# Volume per atom of TaB2 (P6/mmm) versus biaxial strain in the (11-20) plane: search for a target value

Runs with PET-MAD-S 1.6 in UPET determine at which biaxial strain in the (11-20) plane the volume per atom of TaB2 (P6/mmm) comes to 8.86 Å³, within 0.02 Å³. Results can be obtained for -3, -2, -1 and 0 %, but not for intermediate or other settings.

We start at 0 % and obtain 9.12 Å³. The value so far is too high. Since stretching a crystal usually gives it more volume, the next setting is −2 %, which gives 8.86 Å³. This is within tolerance of the target, 8.86 Å³, and the search ends after two runs.